# Locating the number of layers at which GaS (P6_3/mmc) reaches the wanted ionisation energy

At which number of layers does the ionisation energy of GaS (P6_3/mmc) come to 6.278 eV, within 0.030 eV? We answer this with r2SCAN+D3(BJ) runs in GPAW 26.7.0. Before these calculations, another method, PBE+D3(BJ), relaxes the crystal structures. We can run the calculations only at 1, 2, 3 and 4 layers.

The run at 4 layers gives 5.996 eV. Since the first run already uses an extreme setting and its value is too low, the search can only move one way. 2 layers is next and gives 6.262 eV. That lies close enough to 6.278 eV, and the search ends after two runs.